**Setting the band gap of MoS2 (P6_3/mmc) through the number of layers**

We search for the number of layers that brings the band gap of MoS2 (P6_3/mmc) to 1.60 eV ± 0.03 eV. All runs use LDA in GPAW. Before these calculations, all structures had been relaxed with r2SCAN+D3(BJ). The choice of setting is limited to 1, 2, 3 and 5 layers.

At 3 layers, the first run gives 1.06 eV. Too low. A second run at 5 layers is needed to see the trend. It gives 0.94 eV.

Wrong direction. The next setting is 1 layer, on the other side, which gives 1.60 eV. This is within the tolerance, so the search ends.